Which of the crystals that contain yttrium has the wanted heat capacity at 300 K

The aim is to find, among 11 crystals that contain yttrium, one whose heat capacity at 300 K comes to 19.0 J/(K·mol of atoms), within 0.3 J/(K·mol of atoms). I ran PBEsol in VASP for one candidate at a time.

For reference, this table shows the volume per atom of each candidate from earlier calculations.

```
candidate   structure  volume per atom (Å³)
Y4Cd3Hg         Im-3m                  24.9
YScB4            Pmmm                  10.9
K3LaY2Te6        C2/m                  35.4
YSb         rock salt                  28.6
La3YAs4         Pm-3m                  27.4
YAu         CsCl type                  22.3
Y3ZrB8         P6/mmm                  11.4
YPb3       Cu3Au type                  27.8
Y3Cu2Au         P-3m1                  20.9
YMg         CsCl type                  26.5
Y3PbS4          Pm-3m                  21.7
```

In my earlier results for crystals that contain yttrium, those with a larger volume per atom mostly also have a higher heat capacity at 300 K. I used this to guide the choice, but only within crystals that contain yttrium.

1. The first candidate was Y3Cu2Au. Its heat capacity at 300 K came out as 25.3 J/(K·mol of atoms).
2. Too high. I picked YScB4 next, with a smaller volume per atom of 10.9 Å³, and obtained 17.4 J/(K·mol of atoms).
3. The last two results place the target at a volume per atom of about 12.9 Å³ on a straight line. Nearest among the remaining crystals is Y3ZrB8 (11.4 Å³), which gave 17.7 J/(K·mol of atoms).

The search ended with no crystal found. From the rule I followed and the values collected so far, I expected the volume per atom of the wanted crystal to fall between 11.4 Å³ and 20.9 Å³. No candidate left untried has a volume per atom in that interval. Of the crystals I did compute, Y3ZrB8 came closest, with 17.7 J/(K·mol of atoms).